At which pressure does the volume per atom of WCS (C2/m) reach 11.276 Å³, within 0.020 Å³? Calculations with PET-MAD-S 1.6 in UPET 0.3.1 answer this. Calculations can be done for 0, 2.5, 5, 7.5 and 10 GPa and for no other setting.

The search begins with a run at 0 GPa, which gives 11.741 Å³.
The value so far is too high. We know that pressure lowers the volume per atom. This points to 2.5 GPa as the next setting. It gives 11.614 Å³.
By a linear estimate, the target lies at about 9.2 GPa. The next run is at 10 GPa, the nearest available setting. It yields 11.271 Å³.
This falls within the tolerance of the target value, 11.276 Å³. The search ends after three runs.